### Which biaxial strain in the (001) plane gives Rb6AlGaO6 (Cm) the band gap we want?

Using HSE06@PBE in GPAW, I look for the biaxial strain in the (001) plane at which the band gap of Rb6AlGaO6 (Cm) equals 4.138 eV, within 0.008 eV. For the structures themselves I relied on a prior relaxation with PBE. I can only run the calculations at -3.6, -2.4, -1.2 and 0 %, so the answer must be picked from these settings.

I start at 0 % and get 3.984 eV.

My first run already used a setting at one end of the range, and its value came out too low. That leaves only settings on one side, so I try -1.2 % next. It gives 4.039 eV.

I fit a straight line to the last two runs and read off about -3.4 %. The run at -3.6 %, the nearest available setting, gives 4.136 eV.

The result lies within the tolerance, so I am done after three runs.

The following table gathers the runs described above, listed in the order I ran them.

```
strain (%),band gap (eV)
0,3.984
-1.2,4.039
-3.6,4.136
```